At what biaxial strain in the (001) plane is the strain normal to the plane of HfNbPb2O6 (P4/mmm) equal to -0.91 %, within 0.09 %? PET-MAD-S 1.6 calculations in UPET give the answer. The search is limited to -1.5, -0.75, +0.75 and +1.5 %, as runs at other settings are not possible.

A run at +0.75 % yields -0.46 %. The current value is too high. It is known that a crystal that is stretched in a plane usually gets thinner across it. This points to +1.5 %, and the run there gives -0.90 %. This meets the target of -0.91 % within the tolerance, and the search ends after two runs.